The question is at which biaxial strain in the (0001) plane the volume per atom of Al2Ga3InSb6 (P31m) reaches 29.660 Å³, within 0.100 Å³. Calculations with MACE-MPA-0 in MACE 0.3.16 are used to answer it. No settings other than -2.4, -1.2, 0, +1.2 and +2.4 % could be computed in this series.

The initial run at 0 % returned 30.764 Å³.

The present result is too high, and because stretching a crystal usually gives it more volume, the appropriate side of the range is clear. The next run, at -2.4 %, returned 29.729 Å³. The result agrees with the target of 29.660 Å³ within the tolerance, so no further runs are needed. The search took two runs.